We look for a crystal among 10 crystals that contain magnesium whose shear modulus is 47 GPa, to within 3 GPa. Each candidate is calculated in turn with PBEsol, using VASP. The following table lists the formation energy of each candidate, taken from earlier calculations.

```
candidate   structure  formation energy (eV/atom)
MgZn3S4         P-43m                       -0.95
Mg2ZnN2        I4/mmm                       -0.57
MgTe        NiAs type                       -0.84
Mg2AlGa3O8       R-3m                       -2.45
Ba2MgTeO6       Fm-3m                       -2.43
MgCd2Te3        I-4m2                       -0.52
Mg2SeS         P4/mmm                       -1.36
MgZnHg3Te5       Imm2                       -0.31
MgZn5Te6         P3m1                       -0.46
MgNi2Sb       Heusler                       -0.27
```

Earlier results for crystals that contain magnesium show that those with a higher formation energy mostly have a lower shear modulus. This guides the choice of the next candidate.

Starting with Mg2ZnN2, we obtain a shear modulus of 60 GPa.

This is too high, so a crystal with a higher formation energy is next: MgNi2Sb, whose formation energy is -0.27 eV/atom. It gives 47 GPa.

Since this is within the tolerance of the target, no further crystals need to be examined.